### Finding the right elastic constant C12 among crystals that contain silver

Here the search runs over 10 crystals that contain silver: the aim is an elastic constant C12 of 62.8 GPa, within 4.0 GPa, and each candidate is calculated on its own with PET-OMAD-S in UPET. The table that follows sets out the formation energy for each candidate, taken from earlier calculations.

| candidate | structure | formation energy (eV/atom) |
|---|---|---|
| CdAgSb | half-Heusler | 0.01 |
| Zn2AlAg2As | P4mm | 0.09 |
| LaAgPb2 | P4/nmm | -0.38 |
| InAg6Si | P4/mmm | 0.04 |
| ScAgSeS | R3m | -1.14 |
| CuAgPdSb | P3m1 | 0.11 |
| AgPtIr3 | R3m | 0.15 |
| Ag3Pb3AsP2 | P-6 | 0.08 |
| V3Ag | Cu3Au type | 0.36 |
| CuAgRu | I4mm | 0.38 |

Earlier results for crystals that contain silver show that those with a higher formation energy mostly have a higher elastic constant C12 as well, which helps to guide the choice.

Beginning with CuAgRu, we obtain an elastic constant C12 of 157.7 GPa. Since the value is above the target, a crystal with a lower formation energy comes next. LaAgPb2, whose formation energy is -0.38 eV/atom, yields 43.2 GPa. Since the value is below the target, a crystal with a higher formation energy comes next. InAg6Si, whose formation energy is 0.04 eV/atom, yields 95.6 GPa. That is too high, so the next candidate should have a lower formation energy: CdAgSb, with 0.01 eV/atom. It gives 65.4 GPa. This crystal is the one the search set out to find.